Goal for TiB2 (P6/mmm): find the share of Ti replaced by Sc that gives a Debye temperature of 1121.79 K, to within 5.00 K. Runs are done in VASP 6.6.1 at the PBEsol level. Runs can be done only at 0, 33.3, 66.7 and 100 %.

First run at 66.7 %: 1160.47 K. The value is above the target. To learn the direction, 0 % is tried next and gives 1230.51 K. Wrong direction. The next run goes to the other side, 100 %, and gives 1120.89 K. This meets the target of 1121.79 K. Search ends.